## Finding the isotropic strain that sets the pressure of GaN (wurtzite)

At which isotropic strain does the pressure of GaN (wurtzite) reach 3 GPa, within 1 GPa? Calculations with PBE in the unnamed code answer this. We can run the calculation at -3, -2.4, -1.8, -1.2 and -0.6 % only.

The first run is at -1.8 %. It gives 11 GPa. At this point the value is too high. The next setting follows from a known fact: compressing the lattice raises the pressure. So we take -0.6 %. This gives 3 GPa. The value lies within the tolerance, so we stop.